**Finding the biaxial strain in the (001) plane at which Ni2SiGe (Pmc2_1) reaches a target density**

We seek the biaxial strain in the (001) plane at which the density of Ni2SiGe (Pmc2_1) reaches 7.286 g/cm³ within 0.010 g/cm³, using calculations with PBEsol in SIESTA 5.4.2. Runs exist for -1.2, 0, +1.2 and +2.4 % and for no other setting.

At 0 %, the first run yields 7.228 g/cm³.

The current value is too low, and stretching a crystal usually lowers its density. Accordingly, -1.2 % is tried next and yields 7.289 g/cm³. This lies within tolerance, so the search stops after two runs.